A target lattice parameter a of 3.8860 Å, with a tolerance of 0.0020 Å, is set for SrTiO3 (P4mm). The required pressure is located by calculations with PBEsol in VASP. Calculations can be carried out at 0, 1.5, 3 and 6 GPa and at no other settings.

The search is started at 0 GPa, where 3.8938 Å is obtained. The value obtained so far is too high. Since pressure usually shortens the lattice parameters, 1.5 GPa was run next, and 3.8850 Å was obtained. The target of 3.8860 Å is thereby met within the tolerance. No further runs are needed.